Selecting from crystals of space group P-3m1 that contain silicon by lattice parameter a

We search among 12 crystals of space group P-3m1 that contain silicon for one with a lattice parameter a of 3.971 Å within 0.009 Å, computing one candidate after the other with SCAN in VASP 6.6.1. The candidates and their known mean atomic masses:

```
candidate  mean atomic mass (u)
Ni2RuSi6                  43.00
SrAl2Si2                  39.55
Ni2PtSi6                  53.44
Ru3Si2                    71.88
Si5Ge                     35.51
Ir3Si2                   126.57
Ni2IrSi6                  53.12
Pd3Si2                    75.09
SiGe                      50.36
Si3C                      24.07
Si3Sn                     50.74
Si3Ge                     39.22
```

For crystals of space group P-3m1 that contain silicon, earlier results link a higher mean atomic mass mostly to a larger lattice parameter a. We pick candidates with this in mind.

1. A first calculation for Ni2PtSi6 yields 3.923 Å.
2. That is too low, so we take a crystal with a higher mean atomic mass: Ru3Si2, with 71.88 u. It gives 3.964 Å.

With this the target 3.971 Å is reached, and this crystal is our answer. The search uses two runs.